**Finding the biaxial strain in the (0001) plane that gives CrWN2 (P-6m2) a prescribed mean nearest-neighbour distance**

At what biaxial strain in the (0001) plane does the mean nearest-neighbour distance of CrWN2 (P-6m2) come to 2.078 Å? A result within 0.001 Å is accepted, and each run is made with PBEsol in Quantum ESPRESSO. The settings at which a calculation may be performed are restricted to -1.5, -1, -0.5 and 0 %.

A first run is made at 0 %, and a value of 2.089 Å is obtained.

The next setting is fixed by the observation that stretching a crystal usually moves its atoms apart. As the present value is too high, the run is made at -0.5 %. It gives 2.083 Å.

If the last two points are joined by a straight line, the target is met at roughly -0.92 %. At -1 %, the nearest setting that can be used, the result is 2.078 Å.

This is within the tolerance, and the search is ended.